Calculations with PBE in SIESTA 5.4.2 are made one candidate at a time to find which of 8 films with (001) faces that contain oxygen has a net spin moment per atom of 0.19 μB, within 0.03 μB.

Previously calculated values of density of states near the Fermi level are as follows.

| candidate | crystal structure | film | DOS within 0.2 eV of the Fermi level (states/eV per atom) |
|---|---|---|---|
| VO2(001) | P4_2/mnm | 7.1 Å | 0.44 |
| Zr3VO8(001) | Immm | 10.2 Å | 0.22 |
| Cr5S4O6(001) | – | 7 Å, S at the surface | 0.33 |
| SrRuO3(001) | Pnma | 11.2 Å | 0.48 |
| VMnO4(001) | P2_1/c | 9.8 Å | 0.27 |
| Fe2NiO3(001) | I4/mmm | 19.5 Å | 0.64 |
| MnO2(001) | rutile | 7.2 Å | 0.51 |
| Cr5Se4O6(001) | – | 7 Å, Se at the surface | 0.56 |

In earlier results for films with (001) faces that contain oxygen, the net spin moment per atom is mostly larger when the density of states near the Fermi level is higher. This relation is used to select the next candidate.

The calculation for SrRuO3(001), chosen first, gives a net spin moment per atom of 0.36 μB. With the result too high, the search turns to a lower density of states near the Fermi level. VO2(001), with 0.44 states/eV per atom, gives 0.20 μB. The search ends here, since this crystal meets the target within the tolerance.